Calculations with SCC-DFTB, run in DFTB+ 25.1, were used to find the biaxial strain in the (111) plane that brings the band gap of Si (diamond) to 1.119 eV, allowing a deviation of 0.050 eV. For this question the available runs cover -2, -1, 0, +1 and +2 % only.

A first calculation at −2 % returns 1.422 eV.

Too high at the extreme setting, so the next run moves inward. At −1 % the result is 1.376 eV.

Still short of the target after a step in the right direction, the next run goes on to +1 % and gives 1.032 eV.

The target lies between the results at −1 % and +1 %, so the next run is at 0 %, between the two, and gives 1.268 eV.

No available setting reaches the target of 1.119 eV within the tolerance. It falls between the results of the neighbours 0 % and +1 %, of which +1 %, with 1.032 eV, is the closer. Joining the two results with a straight line puts the target at approximately +0.6 %.